The aim here is to find the strain along [111] under uniaxial stress at which AlGa3Sb4 (P-43m) attains a volume per atom of 30.567 Å³, to within 0.040 Å³. The answer comes from calculations with PBE, run in VASP. Within this study, a crystal can be computed at -2.4, -1.2, 0, +1.2 and +2.4 % only.

The search begins at 0 %, where the result is 30.061 Å³. It is well established that stretching a crystal usually gives it more volume. As the current result was too low, the setting +1.2 % was the sensible next choice, and it returned 30.314 Å³. A straight line through the last two runs reaches the target at about +2.4 %. The nearest available setting is +2.4 %, which gives 30.552 Å³. With this result inside the tolerance, the search is complete after three runs.